We have 9 crystals of space group P-6m2 and want one whose density of states near the Fermi level is 0.267 states/eV per atom, give or take 0.020 states/eV per atom. We calculate the density of states near the Fermi level for one candidate after another with r2SCAN in VASP 6.6.1. The structures we start from come out of an earlier relaxation with rev-vdW-DF2, not with the method used here.

For each candidate, the mean atomic mass is already known. Here it is:

| candidate | mean atomic mass (u) |
|---|---|
| TaReTe4 | 146.26 |
| TaReS4 | 82.57 |
| GeSn2C | 80.52 |
| WPCl | 83.42 |
| BeSiAs2 | 46.74 |
| TaMoS4 | 67.52 |
| TaReSe4 | 113.84 |
| InBN2 | 38.41 |
| In2B2AsN3 | 46.03 |

Earlier results for crystals of space group P-6m2 show that those with a higher mean atomic mass mostly have a higher density of states near the Fermi level. We use that to pick which candidate to try.

We try TaReS4 first and find 0.676 states/eV per atom.

Too high. We move to a lower mean atomic mass and take InBN2, whose mean atomic mass is 38.41 u. It gives 0.121 states/eV per atom.

Fitting a straight line to the last two results, we land at a mean atomic mass of roughly 50.03 u. Among those left, BeSiAs2 is closest with 46.74 u, and it gives 0.495 states/eV per atom.

We take a linear estimate through the last two results: a mean atomic mass of about 41.66 u. The best match left is In2B2AsN3, at 46.03 u, which gives 0.275 states/eV per atom.

That is the one we want, so we stop the search after four runs.